Locating a chosen shear modulus within crystals of space group R-3 that contain nitrogen

I looked for a crystal among 8 crystals of space group R-3 that contain nitrogen with a shear modulus of 109.3 GPa, within 3.0 GPa, calculating the shear modulus for one candidate at a time with PET-OMat-S in UPET.

From earlier calculations, I have the following values of mean nearest-neighbour distance for the candidates.

| candidate | mean nearest-neighbour distance (Å) |
|---|---|
| ZrV6N7 | 1.98 |
| V6WN7 | 2.02 |
| Ti3CN | 2.10 |
| KSbN2O8 | 1.56 |
| Zr3Hf3C2N2 | 2.27 |
| RbAgC2N2 | 1.63 |
| Zr3CN | 2.28 |
| Hf3CN | 2.25 |

Among crystals of space group R-3 that contain nitrogen, a larger mean nearest-neighbour distance has mostly gone with a higher shear modulus in earlier results, and I chose candidates accordingly. Starting with KSbN2O8, I obtain 32.2 GPa. To raise the result, I turned to V6WN7, which has a larger mean nearest-neighbour distance of 2.02 Å. Its result is 102.3 GPa. Drawing a straight line through the two most recent results gives a mean nearest-neighbour distance of roughly 2.07 Å. I therefore calculated Ti3CN (2.10 Å), the nearest candidate left, and obtained 112.2 GPa. Ti3CN meets the target with 112.2 GPa, after three runs.